The question here is which pressure brings the band gap of LiZnP (half-Heusler) to 1.842 eV, within 0.010 eV. We answer it with HSE06 calculations in Quantum ESPRESSO. For the geometry, an earlier relaxation with PBEsol was used. The possible settings are 0, 4, 8 and 12 GPa. Runs at other values are not an option.

A first calculation at 0 GPa yields 1.927 eV. The opening run sat at one end of the range of settings, and its value was too high. With only one direction left to explore, we move to 8 GPa, which produces 1.771 eV. The linear estimate from the last two runs is about 4.4 GPa. The nearest setting to that is 4 GPa, and the run there gives 1.845 eV. That is close enough, and the search ends.